To find which of 14 crystals that contain tungsten reaches a minimum direct gap of 3.54 eV within 0.10 eV, the minimum direct gap is calculated for one candidate after another with r2SCAN in VASP 6.6.1. The crystal structures had been relaxed beforehand with PBE.

The following table gives the known mean atomic mass of every candidate.

| candidate | structure | mean atomic mass (u) |
|---|---|---|
| HfAg2WS6 | R3 | 77 |
| Rb2ZrWCl6 | P-3m1 | 66 |
| HfWO5 | Pmn2_1 | 63 |
| W3TeO12 | Pmmm | 54 |
| ZnWO4 | P2/c | 52 |
| WMoO6 | Cmm2 | 47 |
| Ca2WMoO8 | C2 | 41 |
| WO3 | P-42_1m | 58 |
| WO3 | P1 | 58 |
| La2MgWO6 | R-3 | 58 |
| Na3WN3 | Cc | 42 |
| Y6WO12 | R-3 | 48 |
| WSi2PbO8 | Pm | 48 |
| WMoO6 | Pmm2 | 47 |

For crystals that contain tungsten, previous results link a higher mean atomic mass to a smaller minimum direct gap in most cases, which informs the next choice.

1. The first candidate is WSi2PbO8, with a calculated minimum direct gap of 0.97 eV.
2. The result falls short of the target. Next is a crystal with a lower mean atomic mass, Ca2WMoO8 (41 u), which gives 3.60 eV.

The target value 3.54 eV is met by this crystal, and the search stops.